Calculations with LDA in VASP were used to establish the biaxial strain in the (001) plane at which TiPbO4 (Cmmm) attained a band gap of 0.94 eV, with a tolerance of 0.01 eV. The grid of settings comprised -1.2, 0, +1.2 and +2.4 % only.

Starting at 0 %, we obtained 0.85 eV.

The value was too low. To establish which way to proceed, a second run was carried out at +1.2 %, with the result 0.77 eV.

According to a linear estimate based on the last two runs, the target lay at about -1.4 %. The next run was therefore made at -1.2 %, giving 0.94 eV.

The result met the target of 0.94 eV within the tolerance, so no further runs were made.